Matching a target surface energy within films with (010) faces that contain molybdenum

This entry records a search among 10 films with (010) faces that contain molybdenum for a surface energy of 2.50 J/m², within 0.07 J/m². I run SevenNet-0 in SevenNet for one candidate at a time. Below is the mean nearest-neighbour distance of each candidate, taken from earlier calculations.

```
candidate       crystal structure    film  mean nearest-neighbour distance (Å)
MoGeO4(010)                  Cmmm  10.1 Å                               1.9126
TiMoSi2(010)               P2_1/m   6.0 Å                               2.4941
WMo3(010)                    Cmmm   4.4 Å                               2.4980
WMo(010)                     Cmmm   6.7 Å                               2.7102
IrMoO5(010)                  Amm2   9.9 Å                               1.9011
WMoSi4(010)                  Cmmm   7.9 Å                               2.5587
VMo2Si5Ge(010)                 Cm   6.8 Å                               2.5287
WMoSi3Ge(010)                Amm2   9.2 Å                               2.5488
TiMo(010)                    Cmmm   9.3 Å                               2.6740
NbMo2(010)                   Fmmm   6.8 Å                               2.7192
```

For films with (010) faces that contain molybdenum, earlier results suggest that the surface energy is mostly higher when the mean nearest-neighbour distance is larger. I pick the next candidate with this in mind.

For TiMo(010), the first candidate, I get 2.32 J/m².

Too low, so I move to a larger mean nearest-neighbour distance and pick NbMo2(010) (2.7192 Å). The result is 2.55 J/m².

The result is close enough to 2.50 J/m², which makes this the crystal I was after.